# Which pressure gives In2CoCu (P-6m2) the wanted maximum atomic spin moment

Target: a maximum atomic spin moment of 0.665 μB ± 0.020 μB for In2CoCu (P-6m2), by adjusting the pressure. Calculations: revPBE, SIESTA. The geometries used here were relaxed with PBEsol in a separate step. Runs are restricted to 0, 3, 6, 9 and 12 GPa, and no other settings can be requested.

The search begins at 0 GPa, with a result of 0.992 μB. 6 GPa is tried next and gives 0.818 μB. It was the only direction left, because the first run used an extreme setting and its value was too high. A linear estimate from the last two points puts the target near 11.3 GPa. We run at 12 GPa, the closest setting, and get 0.666 μB. That is close enough to the target of 0.665 μB, and no further runs are needed.